## Finding the share of S replaced by Se that gives WS2 (R3m) a chosen electronic permittivity

The aim is an electronic permittivity of 12.2 for WS2 (R3m), within 0.1, and the setting to vary is the share of S replaced by Se. Each run is a PBE+D3(BJ) calculation in VASP 6.6.1. Runs are possible at 0, 25, 50, 75 and 100 %, and at no other settings.

The first run, at 75 %, gives 12.9. Too high, then. I do not yet know which way to move, so I try 100 %, which gives 13.2. Drawing a straight line through the last two results, I expect the target near 17 %. I take the closest available setting, 25 %, and get 12.2. That meets the target 12.2 within the tolerance, and I stop.